Finding the biaxial strain in the (0001) plane that gives CaAlSi (P-6m2) a chosen maximum zone-centre phonon frequency without LO shift

We want to find the biaxial strain in the (0001) plane at which CaAlSi (P-6m2) has a maximum zone-centre phonon frequency without LO shift of 436 cm⁻¹, with a tolerance of 2 cm⁻¹. To do this, we run r2SCAN calculations in GPAW 26.7.0 at several settings. Only a fixed set of settings is available for the runs, namely 0, +0.5, +1 and +1.5 %.

A first run at 0 % returns 457 cm⁻¹.

We started at the edge of the range of settings. That result was too high, which left only the settings on one side as candidates. Of these, +1 % came next, with a result of 437 cm⁻¹.

That is close enough to the target of 436 cm⁻¹, and no further runs were needed. In total the search took two runs.